### Finding the pressure at which WMoN2 (P-3m1) reaches a given lattice parameter a

At what pressure does the lattice parameter a of WMoN2 (P-3m1) reach 2.81 Å, to within 0.01 Å? We answer this with calculations using PBE in VASP. Runs are available only at 0, 4, 8 and 16 GPa, and no intermediate settings may be used.

Starting at 0 GPa, we find 2.86 Å. At this stage the value is too high. It is known that pressure usually shortens the lattice parameters, and so the setting 4 GPa should bring the value closer to the target. The run gives 2.85 Å. The straight line through the two latest runs meets the target at about 20.0 GPa. Taking the nearest available setting, 16 GPa, we find 2.81 Å. This falls within the tolerance, and with it the search ends after three runs in all.

The table below lists all the runs described above, in the order in which they were made.

| pressure (GPa) | a (Å) |
|---|---|
| 0 | 2.86 |
| 4 | 2.85 |
| 16 | 2.81 |